A crystal of specified band gap from crystals of space group Cm

Which of 13 crystals of space group Cm has a band gap of 1.533 eV, within 0.100 eV? The band gap is calculated with LAK in VASP, one candidate at a time. Structures had been relaxed with PBEsol before these calculations.

The mean atomic mass of each candidate is already known:

| candidate | mean atomic mass (u) |
|---|---|
| Zn3CdHg2Se6 | 98.63 |
| Lu2AlGaO6 | 54.26 |
| Y2ScAlGaN5 | 38.95 |
| Si2Pb5C3 | 112.82 |
| Al3AsP2 | 36.30 |
| NbAsP | 66.27 |
| Si3Sn2C | 55.61 |
| Al6SbAsP4 | 40.21 |
| Ti2CuW2 | 105.39 |
| Nb3AsP2 | 69.26 |
| Zn3PbTe2Se2 | 102.06 |
| Al2GaIn3N6 | 46.02 |
| K4AgAuSbP | 76.75 |

Earlier results for crystals of space group Cm show that a higher mean atomic mass mostly goes with a smaller band gap. This guides the choice among the candidates.

Starting with Lu2AlGaO6 gives 4.536 eV. Too high, hence a higher mean atomic mass. Si2Pb5C3, at 112.82 u, gives 0.000 eV. A linear estimate from the last two results places the target near a mean atomic mass of 93.03 u. The closest remaining candidate is Zn3CdHg2Se6, at 98.63 u, giving 0.974 eV. Too low, hence a lower mean atomic mass. K4AgAuSbP, at 76.75 u, gives 1.481 eV. The result is within the tolerance, and this crystal is the one sought.